This section describes a search among 10 films that contain aluminium for a surface energy of 1.12 J/m², allowing 0.02 J/m². Candidates are calculated one at a time with EAM in LAMMPS 22 Jul 2025.

The table below lists the mean nearest-neighbour distance of each candidate, as known from earlier calculations.

```
candidate,crystal structure,film,mean nearest-neighbour distance (Å)
Al2CuAg2(010),Immm,7.8 Å,2.755
Al2Pd(111),antifluorite,10.3 Å,2.572
Al5Ni2(11-20),R-3m,4.3 Å,2.535
Al7Cu(110),Pmmm,9.1 Å,2.756
Al4Cu(110),I4/mmm,8.0 Å,2.617
Al7Ni(11-20),P-6m2,7.1 Å,2.663
TaAl2Ni(100),I-4m2,3.8 Å,2.628
AlFe3(110),Fm-3m,4.1 Å,2.494
TiAl2(001),I4_1/amd,6.0 Å,2.791
Al4Ni3(001),C2/m,13.5 Å,2.393
```

To guide the choice, we rely on earlier results for films that contain aluminium: in these, a larger mean nearest-neighbour distance is mostly found together with a lower surface energy.

Starting with Al7Cu(110), we obtain a surface energy of 1.00 J/m². We are below the target, so a crystal with a smaller mean nearest-neighbour distance comes next. For Al7Ni(11-20), with 2.663 Å, the value is 1.13 J/m². This is close enough to the target of 1.12 J/m², so this is the crystal we set out to find.